# Finding the right biaxial strain in the (001) plane for the mean nearest-neighbour distance of Ba2HfSe2S2 (I4/mmm)

For Ba2HfSe2S2 (I4/mmm), we want a mean nearest-neighbour distance of 2.7537 Å (within 0.0008 Å) and ask which biaxial strain in the (001) plane gives it. Calculations with r2SCAN in the unnamed code were used to find out. Only the settings -1.2, 0, +1.2 and +2.4 % were possible for the runs.

The first run, at 0 %, gives 2.7594 Å.

Since stretching a crystal usually moves its atoms apart and our value was too high, it made sense to try −1.2 % next. That run gave 2.7538 Å.

So the answer is −1.2 %, where the value is 2.7538 Å. Getting there took two runs.